We want to know the biaxial strain in the (0001) plane for which the maximum zone-centre phonon frequency without LO shift of ZnSe (wurtzite) comes to 326.4 cm⁻¹ within 0.6 cm⁻¹. Calculations with Stillinger-Weber, carried out in LAMMPS, will tell us. The calculations in this exercise can only be run at the following settings: 0, +1, +2 and +3 %.

As a starting point we take 0 %, and the result is 337.8 cm⁻¹.
Since the first run already sat at an end of the range and came out too high, the search can only move the other way. +2 % gives 330.7 cm⁻¹.
Fitting a straight line through the last two runs, we expect the target at about +3.2 %, so the next run is at +3 %, the nearest possible setting. It gives 326.7 cm⁻¹.
Since the value now falls within the tolerance, no further runs are needed, and the search finishes after three runs.